Among 12 crystals of space group P6_3/mmc, one is sought whose mean nearest-neighbour distance equals 2.25 Å within 0.04 Å. The candidates are calculated one after the other with r2SCAN in VASP. The candidates are listed below together with their known mean atomic mass.

| candidate | mean atomic mass (u) |
|---|---|
| ScAlCd4O7 | 48.74 |
| SnTe | 123.16 |
| BaRuO3 | 57.28 |
| Cr2GeC | 47.16 |
| LuAl3 | 63.98 |
| Cr2AlC | 35.75 |
| GeTe | 100.11 |
| AlMo3C2 | 56.48 |
| CrGe | 62.31 |
| BaPdO3 | 58.35 |
| KHgSb | 120.48 |
| YMg2 | 45.84 |

Among crystals of space group P6_3/mmc, a higher mean atomic mass has in earlier results mostly gone with a larger mean nearest-neighbour distance, and the search is guided accordingly. The first crystal calculated is GeTe, with a result of 2.92 Å. The result lies above the target. The next choice is therefore AlMo3C2, whose mean atomic mass of 56.48 u is lower. Its result is 2.23 Å. The search is thus complete: this crystal meets the requirement within the tolerance.